Target mean nearest-neighbour distance for WMo2Si6 (C222): search over biaxial strain in the (010) plane

Task: find the biaxial strain in the (010) plane at which the mean nearest-neighbour distance of WMo2Si6 (C222) reaches 2.573 Å, within 0.002 Å. Each run calculates the mean nearest-neighbour distance with rSCAN in VASP 6.6.1. Only the settings 0, +1, +2 and +3 % are available for runs.

A first run at +2 % yields 2.592 Å.

The value is too high, and stretching a crystal usually moves its atoms apart. The next setting is therefore +1 %, with a result of 2.573 Å. That is close enough to 2.573 Å, and no further runs are made.